The task here is to find the pressure at which TiSi3C4 (P3m1) has a lattice parameter c of 20.867 Å, allowing 0.008 Å either way. The calculations use MACE-MPA-0 in MACE 0.3.16. For this question, I am limited to 0, 1.5, 3 and 4.5 GPa.

I begin at 0 GPa, which gives 21.028 Å. My result is too high at this point. Since pressure usually shortens the lattice parameters, the next setting should be 1.5 GPa. It gives 20.973 Å. Fitting a straight line through the two latest runs, I estimate 4.4 GPa. At 4.5 GPa, the closest setting available, the value is 20.868 Å. With this I have reached 20.867 Å within the tolerance, after three runs in all.

For reference, here are all the runs from this section, in the order I carried them out.

| pressure (GPa) | c (Å) |
|---|---|
| 0 | 21.028 |
| 1.5 | 20.973 |
| 4.5 | 20.868 |